**Target transverse strain of GaInSbN (Pmc2_1): search over strain along [001] under uniaxial stress**

Sought: the strain along [001] under uniaxial stress at which GaInSbN (Pmc2_1) has a transverse strain of 0.316 %, within 0.070 %. Calculated with PBEsol in the unnamed code. No settings other than -2, -1, +1 and +2 % are available for runs.

At +1 % the result is −0.315 %.
So far the result is too low, and because a crystal that is stretched in one direction usually shrinks across it, the search moves to −1 %: 0.339 %.
That is close enough to the target, so the search stops here.